We look for the biaxial strain in the (001) plane that brings the density of InBSbAs (Pmm2) to 5.922 g/cm³ within 0.005 g/cm³, using PBEsol in VASP. Only -1, -0.5, 0, +0.5 and +1 % are available as settings for the runs.

At -1 %, the first calculation yields 6.012 g/cm³.

The current result is too high. We use the fact that stretching a crystal usually lowers its density and choose -0.5 % as the next setting. This run gives 5.987 g/cm³.

A linear estimate puts the target at about +0.80 %. The closest available setting is +1 %, which yields 5.919 g/cm³.

With this run the target 5.922 g/cm³ is met within the tolerance. The search is complete after three runs.